To establish the strain along [0001] under uniaxial stress at which the density of PtSn2SeS5 (P3m1) equaled 5.876 g/cm³ to within 0.005 g/cm³, a series of PBE+D3(BJ) calculations was run in GPAW. Only the settings -1, -0.5, 0, +0.5 and +1 % were available for the calculations.

The search began at 0 %, which gave 5.856 g/cm³.

The value obtained so far was too low. Since stretching a crystal usually lowers its density, the search moved to −1 %, which gave 5.901 g/cm³.

Drawing a straight line through the last two points gave an estimate of about −0.44 %. The nearest available setting was −0.5 %, which gave 5.878 g/cm³.

This met the target of 5.876 g/cm³ within the tolerance, completing the search after three runs.